We search 12 crystals of space group P3m1 for a minimum optical phonon frequency of 85.1 cm⁻¹, with a tolerance of 4.0 cm⁻¹. Candidates are calculated one by one using PET-OMAD-S+D3(BJ) in UPET 0.3.1.

For each candidate the volume per atom is already known from previous calculations, as shown below.

| candidate | volume per atom (Å³) |
|---|---|
| Bi2TeSe | 29.45 |
| MgZn5Te3Se3 | 24.98 |
| Mg2ZnCdSe4 | 24.83 |
| Ga2InP3 | 21.23 |
| Si2SnC3 | 11.91 |
| MgCd5Te6 | 32.82 |
| Mo2TeSe3 | 19.63 |
| Mg2ZnCdS4 | 21.57 |
| YAlO3 | 11.44 |
| Ga2AsP | 20.73 |
| Al2PN | 14.57 |
| Mg2ZnCdTe4 | 30.95 |

The search is guided by earlier results for crystals of space group P3m1: where the volume per atom is larger, the minimum optical phonon frequency is mostly lower. We start with Mg2ZnCdSe4 and obtain a minimum optical phonon frequency of 28.7 cm⁻¹. The result falls short of the target. We pick a crystal with a smaller volume per atom, Mo2TeSe3 at 19.63 Å³, and obtain 33.5 cm⁻¹. This is too low, so the next candidate has a smaller volume per atom: YAlO3, with 11.44 Å³. It gives 146.4 cm⁻¹. A straight line through the last two results puts the target at a volume per atom of about 15.89 Å³. Of those left, Al2PN comes nearest (14.57 Å³), and it gives 82.5 cm⁻¹. With this result the target of 85.1 cm⁻¹ is met, and the search among the crystals is complete.